**Locating a specified density of states near the Fermi level among crystals of space group P-6m2**

Among 12 crystals of space group P-6m2, one with a density of states near the Fermi level of 0.670 states/eV per atom, within 0.030 states/eV per atom, is sought. Calculations use r2SCAN in VASP, one candidate per run. Structural relaxation was done separately, with rev-vdW-DF2, prior to these calculations.

The mean atomic mass of each candidate is already known and is listed below.

```json
[
  {"candidate": "ScB3N4", "mean atomic mass (u)": 16.7},
  {"candidate": "WMoBi2I2", "mean atomic mass (u)": 158.6},
  {"candidate": "TaNbTe4", "mean atomic mass (u)": 130.7},
  {"candidate": "TaReSe4", "mean atomic mass (u)": 113.8},
  {"candidate": "CrPI", "mean atomic mass (u)": 70.0},
  {"candidate": "TaReTe4", "mean atomic mass (u)": 146.3},
  {"candidate": "InBN2", "mean atomic mass (u)": 38.4},
  {"candidate": "TaReS4", "mean atomic mass (u)": 82.6},
  {"candidate": "MoSnTe4", "mean atomic mass (u)": 120.8},
  {"candidate": "TaReSe2S2", "mean atomic mass (u)": 98.2},
  {"candidate": "ZnGeSeS", "mean atomic mass (u)": 62.3},
  {"candidate": "BeSiN2", "mean atomic mass (u)": 16.3}
]
```

Among crystals of space group P-6m2, mean atomic mass and density of states near the Fermi level mostly rise together in earlier results: a higher mean atomic mass goes with a higher density of states near the Fermi level. The search uses this.

First run: TaReTe4, giving 0.740 states/eV per atom. The last value is too high. Moving to a lower mean atomic mass, the next candidate is TaNbTe4, with 130.7 u. It gives 0.926 states/eV per atom. The value for TaNbTe4 is further from the target than before, which the rule of thumb does not predict. Other factors besides the mean atomic mass apply, and the search proceeds. Since the value exceeds the target, TaReSe2S2 is chosen next for its lower mean atomic mass of 98.2 u. Result: 0.679 states/eV per atom. The target of 0.670 states/eV per atom is met by this crystal, and the search stops here.